How to pick, from crystals that contain germanium, a crystal with a chosen elastic constant C11

Our question: among 15 crystals that contain germanium, which one has an elastic constant C11 of 247 GPa, to within 8 GPa? Each candidate is calculated separately with MACE-MPA-0 in MACE. Before we start, it helps to look at the mean nearest-neighbour distance of each candidate, which is known from earlier calculations.

| candidate | structure | mean nearest-neighbour distance (Å) |
|---|---|---|
| NiWGe | P4/nmm | 2.4342 |
| GeSnS2 | R-3m | 2.7919 |
| Ti3Co3Si2Ge | P-62m | 2.4201 |
| Co5Si3Ge2 | P4/mmm | 2.3969 |
| HfGeN2 | P4/mmm | 2.2539 |
| HfPtGe | half-Heusler | 2.6709 |
| Pd3Ru3Si2Ge | P-6 | 2.4754 |
| NiReGe | half-Heusler | 2.4442 |
| Nb3Co3SiGe2 | P-6 | 2.4607 |
| NiRu2SiGe2 | P3m1 | 2.5009 |
| HfCo6Si2Ge4 | P-6m2 | 2.4040 |
| PdIrGe | P6_3/mmc | 2.5723 |
| CsGeI2Br | P4/mmm | 3.1652 |
| CoPdGe | P6_3/mmc | 2.5081 |
| MgGeO3 | R32 | 1.9535 |

A useful pattern from earlier results: among crystals that contain germanium, a larger mean nearest-neighbour distance mostly comes with a lower elastic constant C11. We will use this as a guide. To begin, we take Pd3Ru3Si2Ge, which gives 284 GPa. We are above the target, so we go to PdIrGe, whose mean nearest-neighbour distance of 2.5723 Å is larger. This gives 216 GPa. From a linear estimate through the last two points, the target lay near a mean nearest-neighbour distance of 2.5281 Å. The nearest candidate left was CoPdGe, with 2.5081 Å. Its result was 125 GPa. With CoPdGe, the search moved away from the target despite the rule of thumb. The mean nearest-neighbour distance does not decide everything, and we continue. We are below the target, so we go to NiRu2SiGe2, whose mean nearest-neighbour distance of 2.5009 Å is smaller. This gives 242 GPa. This is within the tolerance of the target, so this crystal is the one we were looking for.